For SrO (rock salt), the share of Sr replaced by Pb is varied until the density is within 0.3 g/cm³ of 10.2 g/cm³. The runs use SevenNet-0 in SevenNet. The available settings are limited to 0, 25, 50, 75 and 100 %.

Starting at 50 %, the result is 7.5 g/cm³.

Too low so far. To find out which way to go, a second run is made at 100 %, with the result 10.1 g/cm³. The result lies close enough to the target of 10.2 g/cm³, so no further run is needed.